The aim is to find, among 12 crystals of space group Pmmm, one whose effective hole mass equals 1.25 mₑ within 0.05 mₑ. Candidates are calculated one at a time with PBEsol, using GPAW 26.7.0.

Earlier calculations provide the minimum direct gap of each candidate, listed as follows.

```
candidate      minimum direct gap (eV)
Si3SnO8                            3.1
Rb2CaSnIBr5                        1.0
Si3GeO8                            3.7
CsGeI2Cl                           1.9
HfSi2SnO8                          1.9
Cs2SnPbBr3Cl3                      0.8
RbPbIBrCl                          1.2
K2SnPbIBr5                         0.5
Ca6As2Br3Cl3                       1.5
NaLi3H4                            3.3
RbPbI2Br                           2.0
CsGeI2Br                           1.7
```

Among crystals of space group Pmmm, a larger minimum direct gap mostly goes with a larger effective hole mass, according to earlier results. The search uses this trend.

1. The calculation begins with NaLi3H4 and yields 0.61 mₑ.
2. Being below the target, the result calls for a larger minimum direct gap. The next candidate, Si3GeO8 at 3.7 eV, gives 1.27 mₑ.

This crystal is therefore the one sought, found after two runs.